The aim is to identify which of 14 films with (110) faces that contain platinum has a net spin moment per atom of 1.20 μB within 0.07 μB. Candidates are calculated one after another with PBE in Quantum ESPRESSO 7.5. The following table lists the density of states near the Fermi level of every candidate, as known from earlier calculations.

| candidate | crystal structure | film | DOS within 0.2 eV of the Fermi level (states/eV per atom) |
|---|---|---|---|
| Ni5Pt2(110) | – | 9 Å, Pt at the surface | 1.716 |
| NiPt(110) | P4/mmm | 7.7 Å | 1.643 |
| Fe2NiPt(110) | Pmmm | 4.3 Å | 1.105 |
| MnPtSb(110) | half-Heusler | 8.8 Å | 0.390 |
| Al3Co5Pt2(110) | – | 10 Å, Pt at the surface | 1.021 |
| Ni3CuPt2(110) | – | 12 Å, Cu at the surface | 1.473 |
| CoNiPt2(110) | Pmmm | 4.4 Å | 1.550 |
| FeNiPt2(110) | P4/mmm | 5.8 Å | 1.349 |
| Ni3Pt2Si(110) | – | 12 Å, Si at the surface | 1.139 |
| MnFeCoPt(110) | P4mm | 6.1 Å | 0.636 |
| Ni2AuPt(110) | – | 8 Å, Au at the surface | 1.430 |
| NiPdPt2(110) | Pmmm | 4.5 Å | 1.811 |
| Fe3Co2Pt(110) | P4/mmm | 3.9 Å | 0.884 |
| FeNi3Pt2(110) | – | 12 Å, Fe at the surface | 1.272 |

In earlier results for films with (110) faces that contain platinum, the net spin moment per atom is mostly smaller when the density of states near the Fermi level is higher. The selection of candidates is based on this. The first candidate is NiPdPt2(110), for which a net spin moment per atom of 0.47 μB is obtained. The last result falls short of the target. A candidate with a lower density of states near the Fermi level is therefore calculated: FeNiPt2(110) (1.349 states/eV per atom), which yields 1.21 μB. This is within the tolerance around the target of 1.20 μB, so this crystal is the one sought. The search is ended after two runs.